# Target band gap for SnSe2 (single layer): scan of biaxial strain in its plane

Calculations with revPBE in GPAW determine the biaxial strain in its plane that brings the band gap of SnSe2 (single layer) to 0.928 eV within 0.006 eV. Only the settings -1.2, 0, +1.2 and +2.4 % are available for runs.

Starting at 0 %, the result is 0.855 eV.

Too low, direction unknown from one run. Second run at -1.2 % gives 0.808 eV.

A straight line through the last two runs reaches the target at about +1.9 %. The nearest available setting, +2.4 %, gives 0.931 eV.

That matches 0.928 eV within tolerance, and the search stops here, after three runs.

Runs in chronological order:

```
strain (%)	band gap (eV)
0	0.855
-1.2	0.808
2.4	0.931
```